The aim here is to find the strain along [100] under uniaxial stress at which Al2SbP (P-4m2) has a uniaxial stress of -1.743 GPa, within 0.300 GPa. The calculations use PBE+D3 in VASP. Keep in mind that results exist only at -2.4, -1.2, +1.2 and +2.4 %.

At -2.4 %, the first result is -2.470 GPa. So far the result is too low. We know that more stretching needs more tensile stress, so the search moves to +1.2 %. That run gives 1.142 GPa. A straight line through the last two runs reaches the target at about -1.7 %. The nearest available setting is -1.2 %, which gives -1.203 GPa. Between the neighbouring settings -2.4 % and -1.2 % the result passes the target of -1.743 GPa, but both miss it by more than the tolerance. So no setting fits. The closest one is -1.2 %, with -1.203 GPa, and a straight line between the two results crosses the target at about -1.7 %.